Among 13 crystals that contain cobalt, which reaches a volume per atom of 12.3 Å³ to within 0.5 Å³? Calculations with VASP at the rev-vdW-DF2 level, one crystal at a time, decide it.

The known mean atomic mass of each candidate:

| candidate | mean atomic mass (u) |
|---|---|
| Sr3Co2Se5Cl2 (I4/mmm) | 70.54 |
| AlCoAs2O6 (Pmm2) | 33.18 |
| Sc2CoIrO6 (P4mm) | 43.71 |
| AlCoBi2O6 (Pmm2) | 59.99 |
| Sr3Co2Cl2O5 (I4/mmm) | 44.30 |
| CdCoO2 (P4/mmm) | 50.84 |
| AlCoSb2O6 (Pmm2) | 42.54 |
| CoTe2 (CdI2 type) | 104.71 |
| Li2Co3F8 (R-3m) | 26.36 |
| CoNiBr4 (C2/m) | 72.87 |
| CoIrCl6 (C2) | 57.98 |
| CoMoSe2S2 (Cm) | 62.82 |
| Co2NF (R3m) | 37.72 |

The choice is guided by earlier results for crystals that contain cobalt: where the mean atomic mass is higher, the volume per atom is mostly larger.

The search begins with Sc2CoIrO6, at 11.6 Å³.

Below the target, hence CdCoO2 next, whose mean atomic mass of 50.84 u is higher. Result: 11.4 Å³.

CdCoO2 took the value further from the target despite its mean atomic mass, so the rule of thumb has limits here. We continue. Since the value is too low, we pick AlCoBi2O6 with its higher mean atomic mass (59.99 u) and obtain 12.7 Å³.

The target, 12.3 Å³, is met within tolerance, so the search ends with this crystal after three runs.